The aim is to find the shear strain ε_xz at which the energy above the undeformed crystal of CdS (wurtzite) reaches 0.8 meV/atom, within 0.1 meV/atom. Calculations with LDA in the unnamed plane-wave code answer this. Runs were possible only at the settings +0.33, +0.67, +1, +1.33, +1.67 and +2 %.

A first calculation at +0.33 % returns 0.1 meV/atom. The value obtained so far is too low. Since the energy rises as the crystal is deformed further, the search moves to +1 %. This run gives 0.5 meV/atom. The last step went the right way but not far enough. The next run is at +1.33 %, further on. It gives 0.8 meV/atom. This value meets the target of 0.8 meV/atom within the tolerance. The search is complete.

The table below lists all runs described above, in the order in which they were made.

```
strain (%)  energy above the undeformed crystal (meV/atom)
0.33                                                   0.1
1                                                      0.5
1.33                                                   0.8
```